For Al2O3 (R-3c), we look for the strain along [1-100] under uniaxial stress at which the c-axis lattice thermal conductivity at 300 K comes to 32.3 W/(m K), allowing 0.4 W/(m K) either way. We use PET-OMat-S in UPET for each calculation. Only the settings -1.5, 0, +1.5 and +3 % can be used for the runs, so we have to pick from this list.

For a start, we try 0 %, which gives 30.7 W/(m K).
Since the value is too low and we do not yet know which way to go, we add a run at +1.5 %, which gives 27.5 W/(m K).
We went the wrong way with the last step, so we switch to the other side and run at −1.5 %. This gives 32.3 W/(m K).
We have hit the target of 32.3 W/(m K) closely enough, so no more runs are needed. In total the search took three runs.